To find which of 12 crystals that contain phosphorus reaches a density of states near the Fermi level of 0.10 states/eV per atom (within 0.02 states/eV per atom), I calculated candidates one after the other using r2SCAN+rVV10 in VASP 6.6.1. Before these calculations, I relaxed the structures with PBE+D3(BJ). The mean atomic mass was already known for every candidate, as listed below.

```
candidate	mean atomic mass (u)
Ga2B2PN3 (P3m1)	29.3
WPI (P-6m2)	113.9
WPCl (P-6m2)	83.4
Al2B2PN3 (P3m1)	18.6
WPBr (P-6m2)	98.2
TiPS3 (R-3)	35.0
Al4As2PN (Pmm2)	37.8
AlB3P2N2 (P3m1)	18.7
AlB3PN3 (P3m1)	16.6
In2B2PN3 (P3m1)	40.5
TaPF (P3m1)	77.0
WMoP2I2 (P-6m2)	99.3
```

The guide here was a trend from earlier results for crystals that contain phosphorus, in which a higher mean atomic mass mostly comes with a higher density of states near the Fermi level. The first candidate was WPBr, and its density of states near the Fermi level came out as 0.83 states/eV per atom. To bring the value down, I chose AlB3PN3, with a lower mean atomic mass of 16.6 u, and it gave 0.09 states/eV per atom. This one fits, and the search ended after two runs.